The target is a volume per atom of 17.79 Å³, within 0.40 Å³. The candidates are 12 crystals that contain sulfur. They are calculated one after the other with MACE-MPA-0 in MACE 0.3.16.

The following table gives the mean atomic mass, known in advance, for all candidates:

```
candidate,mean atomic mass (u)
MgZnS2 (P3m1),38.45
MnCr2S4 (spinel),41.02
Ag3PS4 (Pmn2_1),60.35
Co4NiCuS8 (F-43m),43.89
NaVS2 (R-3m),34.51
Mg3Cu5SeS7 (P3m1),43.38
Ge4Te3S (R3m),88.17
AgSbS2 (R3m),73.44
Pb3Se2S (P-3m1),135.27
TaInSeS (Pmc2_1),101.70
Ag2Sb2Te3S3 (Cm),93.82
SnPb2TeS2 (Immm),120.80
```

We rely on a trend seen in crystals that contain sulfur. There, the volume per atom is mostly larger when the mean atomic mass is higher. The trend applies only to crystals that contain sulfur.

Ge4Te3S is calculated first and gives 26.67 Å³. The result is above the target, so we pick a crystal with a lower mean atomic mass. This is NaVS2, with 34.51 u. It yields 18.01 Å³. The search ends with NaVS2, at 18.01 Å³, after two runs.